# Finding the pressure that gives Ni2Pt2Si3Ge (Pm) a chosen volume per atom

The task is to find the pressure at which Ni2Pt2Si3Ge (Pm) has a volume per atom of 13.74 Å³, within 0.04 Å³, using PBE in SIESTA. The choice is limited to 0, 2.5, 5, 7.5 and 10 GPa, since runs are possible only there.

The first run, at 0 GPa, gives 14.30 Å³. So far the result is too high, and pressure lowers the volume per atom. The search therefore continues with 2.5 GPa, giving 14.10 Å³. A linear estimate from the last two runs puts the target near 7.0 GPa. The closest available setting is 7.5 GPa, which gives 13.73 Å³. That lies close enough to the target of 13.74 Å³, and the search stops here.